Selecting from crystals that contain tellurium by volume per atom

One candidate at a time, the volume per atom of 16 crystals that contain tellurium is calculated with r2SCAN in VASP until one lies within 0.80 Å³ of 31.65 Å³.

For every candidate, the known mean atomic mass is given in the following table.

| candidate | mean atomic mass (u) |
|---|---|
| ZnHg2TeSe2 (P-3m1) | 125.4 |
| TeO2 (rutile) | 53.2 |
| LaTe (wurtzite) | 133.3 |
| Hf2TeN2 (Immm) | 102.5 |
| NbTeS (R3m) | 84.2 |
| GeSnSb2Te5 (Cm) | 119.2 |
| GaInHgTe4 (I-4) | 127.9 |
| TeSe3 (P4/mmm) | 91.1 |
| CuAsTe (Pnma) | 88.7 |
| Mg4Hg2TeSe5 (P3m1) | 85.1 |
| K4PbTe3 (I4/mcm) | 93.3 |
| Ga2TeS2 (I4/mmm) | 66.2 |
| Pb2TeO5 (C2/m) | 77.7 |
| PtSnTe4 (P2/m) | 137.4 |
| Sn5Te4Se (I4/mmm) | 118.3 |
| CdHg4Te5 (I-4m2) | 155.3 |

The choice draws on earlier results for crystals that contain tellurium: those with a higher mean atomic mass mostly show a larger volume per atom. First in line is NbTeS, whose volume per atom is 24.09 Å³. Too low. Next comes Sn5Te4Se, whose mean atomic mass is higher, at 118.3 u, and its result is 31.34 Å³. That value lies close enough to 31.65 Å³, and this crystal ends the search after two runs.